### A target volume per atom for BSb (zinc blende) and the share of B replaced by Al that yields it

The task is to find the share of B replaced by Al at which BSb (zinc blende) has a volume per atom of 18.095 Å³. A deviation of 0.600 Å³ is allowed. Each run uses PBE in the unnamed code. Settings in between cannot be run. The allowed settings are 0, 25, 50, 75 and 100 %.

The first setting tried is 75 %. It yields 26.951 Å³. The result is above the target. We do not yet know the direction. A second run at 100 % gives 30.152 Å³. A linear estimate from the last two runs points to about 6 %. We take the nearest setting, 0 %. The result is 18.322 Å³. This value is close enough to the target. No further runs are needed.